# Finding the biaxial strain in its plane for a target film height in TaWS4 (single layer)

We look for the biaxial strain in its plane at which TaWS4 (single layer) has a film height of 3.11 Å. A deviation of up to 0.01 Å is accepted. The calculations use PET-OMAD-S in UPET. The only settings that can be computed are -3, -1.5, 0, +1.5 and +3 %.

The first setting tried is 0 %. The calculation gives 3.15 Å. This is too high. With one run, the right direction is unknown. The second run uses -3 %. Its result is 3.23 Å. A straight line through the last two runs reaches the target at about +1.5 %. The nearest available setting is +1.5 %. It gives 3.11 Å. That meets the target of 3.11 Å. No further runs are needed.